### Screening of crystals of three elements for a target volume per atom

One of 12 crystals of three elements is to be identified whose volume per atom comes to 18.89 Å³, within 0.70 Å³. The candidates are calculated in turn with PBE in VASP 6.6.1. The mean atomic mass of each candidate is already known and is listed in the following table.

\begin{tabular}{lrr}
\hline
candidate & structure & mean atomic mass (u) \\
\hline
GeSn3Se & R3m & 101.55 \\
ScAl2N3 & P3m1 & 23.49 \\
GeSb3O2 & P4/mmm & 78.32 \\
ScAl3N4 & P1 & 22.74 \\
AlIn2As3 & P3m1 & 80.23 \\
NaPtCl3 & cubic perovskite & 64.88 \\
Hf3WSi2 & I4/mmm & 129.25 \\
Ta2BeP4 & P4/mmm & 70.69 \\
Mg3Zn2O5 & Immm & 28.37 \\
ZnBe3Se4 & F-43m & 51.04 \\
Al3BN2 & P3m1 & 19.96 \\
V3TeO2 & P6/mmm & 52.07 \\
\hline
\end{tabular}

For crystals of three elements, previous calculations indicate that the volume per atom is mostly larger where the mean atomic mass is higher. The candidates are selected on this basis.

The first candidate is Mg3Zn2O5, whose volume per atom comes out as 9.82 Å³.

The value lies below the target. Choosing a higher mean atomic mass, the next candidate is NaPtCl3 at 64.88 u, giving 24.07 Å³.

By a linear estimate, the target corresponds to a mean atomic mass of about 51.61 u. The candidate nearest to this, V3TeO2 at 52.07 u, yields 18.53 Å³.

The crystal sought has thereby been found, after three runs in total.